To find the biaxial strain in the (0001) plane that gives NaLiNb2O6 (R3) a minimum direct gap of 3.095 eV within 0.009 eV, I ran PBE calculations in SIESTA. Structure relaxation was done earlier, with PBEsol. Runs are possible only at -2, -1, 0, +1 and +2 %.

The first setting is -2 %. The result is 3.177 eV. With the first run at the limit of the range giving a value that was too high, every remaining setting lies on one side of it. Next in line was -1 %, which gave 3.132 eV. From a straight line through the last two points, the target falls at about -0.2 %. At 0 %, the nearest setting, the result is 3.094 eV. That is close enough to 3.095 eV, so no further runs are needed.